A crystal with a band gap of 1.456 eV, within 0.200 eV, was searched for among 13 crystals of space group P-4m2. To this end, the band gap was computed with SIESTA, using PBE, for one candidate at a time. The structures used here were obtained from a preceding relaxation with LDA. The following table gives the known mean atomic mass for each candidate.

```
candidate      mean atomic mass (u)
LaTaO4                         64.0
La2Ti3AuSi4                    73.1
ZrHf4TiSi2O16                  48.6
LuTaO4                         70.0
Hf4TiSi2GeO16                  47.8
LaNbO4                         49.3
Ga2AsP                         61.3
ScNbO4                         33.6
YNbO4                          41.0
TiTaO4                         48.8
La2Mn3AuSi4                    75.2
Hf4TiSi2SnO16                  49.7
La2Co3AuSi4                    76.4
```

Candidates were selected with the help of earlier results for crystals of space group P-4m2, which show that a higher mean atomic mass mostly coincides with a smaller band gap.

For La2Mn3AuSi4, the first candidate, the band gap was calculated as 0.000 eV. The result lay below the target. Accordingly, a candidate with a lower mean atomic mass was selected, namely Ga2AsP (61.3 u), which gave 1.303 eV. Agreement within the tolerance was thereby obtained, and the search among the crystals was ended after two runs.